Here it is shown how the strain along [100] under uniaxial stress can be found at which the mean nearest-neighbour distance of Ga3AlAs4 (I-42m) equals 2.464 Å to within 0.001 Å. Each run is a calculation with PBEsol in GPAW. It should be kept in mind that runs are possible at 0, +1, +2 and +3 % and at no other settings.

A value of 2.471 Å is found in the first run, which is made at +3 %. A value that is too high has been obtained. As stretching a crystal usually moves its atoms apart, the next run is made at +1 %. This run yields 2.464 Å. The target is therefore met within the tolerance, and the search ends here after two runs.